**Finding the biaxial strain in the (0001) plane that gives KAgBr2 (P-3m1) a target strain normal to the plane**

For KAgBr2 (P-3m1) we ask which biaxial strain in the (0001) plane gives a strain normal to the plane of 0.679 % within 0.100 %. The answer comes from a series of LDA calculations carried out in CP2K 2026.2. Keep in mind that runs are possible only at -1.5, -0.75, +0.75 and +1.5 %.

At -1.5 %, the starting point, the result is 1.424 %. The value so far is too high. Since a crystal that is stretched in a plane usually gets thinner across it, the next run uses +0.75 %, which gives -0.683 %. A straight line through the last two runs reaches the target at about -0.70 %. The nearest setting available is -0.75 %, and it gives 0.702 %. This matches the target of 0.679 % within the tolerance, so the search stops after three runs.